We seek the share of Sr replaced by Mg for which the calculated lattice parameter a of SrO (rock salt) equals 5.07 Å within 0.03 Å. All runs use r2SCAN in VASP 6.6.1. For this question, the available settings are 0, 25, 50 and 75 % only.

A first calculation at 50 % gives 4.82 Å. The value is below the target. Since a single point gives no direction, a second run follows at 25 %. It gives 5.01 Å. The change was in the right direction but too small. Going on to 0 % gives 5.17 Å. Thus no setting qualifies. The target of 5.07 Å is bracketed by 0 % and 25 %, adjacent in the list of settings, and both fall outside the tolerance. Closest: 25 %, with 5.01 Å. Linear interpolation between the two results: about 16 %.